Here we search 13 films that contain carbon for an ionisation energy of 4.5 eV, to within 0.1 eV. Each candidate is calculated in turn with PBE, using GPAW. The geometries come from an earlier relaxation with PBEsol. For every candidate, earlier calculations provide the band gap, listed below.

```
candidate,crystal structure,film,band gap (eV)
NaC(110),I4_1/acd,9.5 Å,3.3
SnC(110),zinc blende,"8.9 Å, H-capped",1.8
SiC(110),zinc blende,"10.8 Å, H-capped",1.8
ZrSiC2(11-20),P6_3mc,8.2 Å,0.9
Si4Ge3SnC2(010),Cm,3.6 Å,0.9
Si2GeSnC2(010),Cm,3.4 Å,1.3
Al2CO(11-20),R3m,6.5 Å,0.4
Li2CO3(001),C2/c,8.4 Å,5.1
TiC(110),zinc blende,10.0 Å,0.3
TiSiC2(11-20),P3m1,6.5 Å,0.8
CsCNO(001),Pnma,11.2 Å,4.4
ZnSiCS(11-20),–,"8 Å, S at the surface",0.8
Al5GaSeC3S2(10-10),–,"10 Å, Ga at the surface",1.5
```

Among films that contain carbon, a larger band gap has mostly gone with a higher ionisation energy in earlier results. That is used here to pick candidates.

Candidate one is TiC(110), and it gives 3.6 eV.

Since the value falls short, we turn to SnC(110), with a larger band gap of 1.8 eV. The result is 4.5 eV.

This is the crystal we were looking for, found after two runs.